Among 11 crystals that contain cadmium, we look for an elastic constant C13 of 37.29 GPa, give or take 2.00 GPa. The candidates are calculated one after another using PBEsol in the unnamed plane-wave code. The table below lists the formation energy for every candidate, taken from earlier calculations.

| candidate | structure | formation energy (eV/atom) |
|---|---|---|
| Cd6Se5S | P3m1 | -0.5761 |
| LiCdAgSiS4 | I-4 | -0.7361 |
| Zn3CdTe3Se | P3m1 | -0.4109 |
| ZnCdHgSe3 | P3m1 | -0.4541 |
| CdO | wurtzite | -1.0156 |
| Cd2TeSe | P3m1 | -0.4558 |
| GaCd2AgS4 | I-42m | -0.5867 |
| CdAg2GeTe4 | I-42m | -0.1083 |
| ZnCd4Te3Se2 | R3m | -0.4478 |
| CdSnO3 | R32 | -1.4555 |
| Cd6SeS5 | P-4m2 | -0.6285 |

We let earlier results for crystals that contain cadmium guide the choice. In those, the ones with a higher formation energy mostly have a lower elastic constant C13.

First up is LiCdAgSiS4. Its elastic constant C13 is 43.51 GPa. Since the result is above the target, we pick a crystal with a higher formation energy, namely Cd6SeS5 (-0.6285 eV/atom). It gives 53.34 GPa. With Cd6SeS5, the result went the wrong way, so the formation energy clearly is not the whole story. We keep searching. We need to come down, so we try a higher formation energy: Zn3CdTe3Se at -0.4109 eV/atom, which gives 30.17 GPa. The last two results, joined by a straight line, call for a formation energy of about -0.4778 eV/atom. We take Cd2TeSe, the nearest remaining match at -0.4558 eV/atom, and get 32.00 GPa. With the result below the target, the next choice is Cd6Se5S, which has a lower formation energy of -0.5761 eV/atom. Its result is 38.60 GPa. That lies close enough to 37.29 GPa, so this is the crystal the search was meant to find.